**Finding the share of Ti replaced by Zr that gives MgTi2O5 (Cmcm) a chosen formation energy**

The task is to find the share of Ti replaced by Zr at which MgTi2O5 (Cmcm) has a formation energy of −3.22 eV/atom, within 0.01 eV/atom, using SevenNet-0+D3(BJ) in SevenNet 0.13.0. The choice is limited to 0, 25, 50, 75 and 100 %, since runs are possible only there.

The first result, at 0 %, is −3.07 eV/atom.

At the first setting, which lies at one end of those available, the value is too high. It follows that the next candidate is 50 %. This run gives −3.13 eV/atom.

Since the last step fell short, the search moves on to 75 %, which gives −3.17 eV/atom.

The step was in the right direction but too short. Going on to 100 % gives −3.22 eV/atom.

That is close enough to −3.22 eV/atom. The search needed four runs in all.

Below, each run appears in the order in which it was made.

| share replaced (%) | formation energy (eV/atom) |
|---|---|
| 0 | −3.07 |
| 50 | −3.13 |
| 75 | −3.17 |
| 100 | −3.22 |